Cs2AgSbCl6 (Fm-3m): the strain along [001] under uniaxial stress needed for a target band gap

Calculations with PBE0@PBE in GPAW determine at which strain along [001] under uniaxial stress the band gap of Cs2AgSbCl6 (Fm-3m) reaches 3.00 eV, to within 0.01 eV. The crystal structures were relaxed beforehand with PBE. Only the settings -3, -2, -1 and 0 % can be computed.

At -2 %, the first run yields 2.93 eV. The value lies below the target. With one point the direction is unknown, so a second run follows at -1 %, giving 3.00 eV. The result lies close enough to 3.00 eV, within the tolerance, and the search is complete.